To determine at which pressure the minimum direct gap of Al2AsP (Cm) comes to 3.114 eV (within 0.005 eV), we performed a series of PBE0 calculations with VASP 6.6.1. All calculations were carried out on structures that had been relaxed beforehand using PBEsol. Runs can be carried out only at 0, 1.5, 3 and 6 GPa, with no intermediate settings.

The search starts at 3 GPa with a result of 3.086 eV.

The result lies below the target. Because the direction of change is not yet known, a second run at 1.5 GPa was performed, which gives 3.112 eV. With this result inside the tolerance, the search stops, having taken two runs in total.